**Finding the biaxial strain in the (010) plane at which NiPd2Sn4 (Cm) reaches a given volume per atom**

At which biaxial strain in the (010) plane does the volume per atom of NiPd2Sn4 (Cm) reach 18.927 Å³, within 0.040 Å³? Calculations with r2SCAN in the unnamed plane-wave code answer this. No setting other than -4.5, -3, -1.5 and 0 % can be run.

A first calculation at 0 % yields 19.709 Å³.

-3 % is run next, because the value is too high and stretching a crystal usually gives it more volume. It gives 19.188 Å³.

A straight line through the last two runs reaches the target near -4.5 %. The nearest available setting, -4.5 %, gives 18.911 Å³.

That is within tolerance, so no further run is needed. The search took three runs.